### Minimum direct gap among crystals that contain antimony

Among 8 crystals that contain antimony, a crystal with a minimum direct gap within 0.02 eV of 0.92 eV is sought. Each candidate is calculated in turn with SCAN, using GPAW. The geometries were taken from an earlier relaxation with rev-vdW-DF2.

Each candidate's mean atomic mass is known beforehand and is given here.

```
candidate,mean atomic mass (u)
CuSn2SbCl8 (P4mm),58.9
ScGe2SbS5 (P3m1),52.5
GeBiSb3Te7 (P3m1),128.3
CuSn2SbBr8 (P4mm),88.5
YGe2SbTe5 (P3m1),110.4
CuSn2SbF8 (P4mm),47.9
ScGe2SbSe5 (P3m1),78.5
ScGe2SbTe5 (P3m1),105.6
```

Among crystals that contain antimony, a higher mean atomic mass has mostly gone with a smaller minimum direct gap in earlier results, and the search uses this as a guide. The search begins with CuSn2SbBr8. Its minimum direct gap is 0.50 eV. Being below the target, this calls for a lower mean atomic mass. CuSn2SbCl8, at 58.9 u, gives 0.45 eV. CuSn2SbCl8 does not follow the expected trend: its result moved away from the target. Other factors besides the mean atomic mass matter, and further candidates are calculated. Being below the target, this calls for a lower mean atomic mass. CuSn2SbF8, at 47.9 u, gives 1.93 eV. Joining the last two results by a straight line gives about 55.4 u as the mean atomic mass for the target. ScGe2SbS5, with 52.5 u, is nearest among those left and gives 0.93 eV. This result lies within the tolerance, so this crystal is the one looked for.